## Finding the strain along [1-100] under uniaxial stress that gives BaHgO2 (R-3m) a set volume per atom

This section looks at the volume per atom of BaHgO2 (R-3m). We look for the strain along [1-100] under uniaxial stress where it equals 25.220 Å³, within 0.010 Å³. All runs use PBE in VASP. The runs are limited to 0, +0.8, +1.6 and +2.4 %.

The first run is at 0 %. It gives 25.033 Å³. It is known that stretching a crystal usually gives it more volume. The current value is too low, so the next setting was +0.8 %. This run gave 25.127 Å³. We draw a straight line through the last two results. It meets the target at about +1.59 %. So we run at +1.6 %, the closest available setting, and get 25.222 Å³. This is within the tolerance of the target, so the search ends.